### Tuning the maximum zone-centre phonon frequency without LO shift of ZrNbN2 (P-6m2) by biaxial strain in the (0001) plane

Calculations with MACE-MPA-0, run in MACE 0.3.16, were set up to find the biaxial strain in the (0001) plane at which the maximum zone-centre phonon frequency without LO shift of ZrNbN2 (P-6m2) reached 615.5 cm⁻¹, give or take 0.4 cm⁻¹. Only a fixed set of settings was available for the simulations: -1, -0.5, 0, +0.5 and +1 %.

The search began at 0 %, which gave 620.0 cm⁻¹. The first value was too high. Without knowing which way to move, we ran a second calculation at +1 %, which gave 624.0 cm⁻¹. Fitting a straight line to the last two runs gave an estimate of about −1.12 %. The closest available setting was −1 %, and it yielded 615.4 cm⁻¹. The value was within the tolerance of the target, which ended the search after three runs.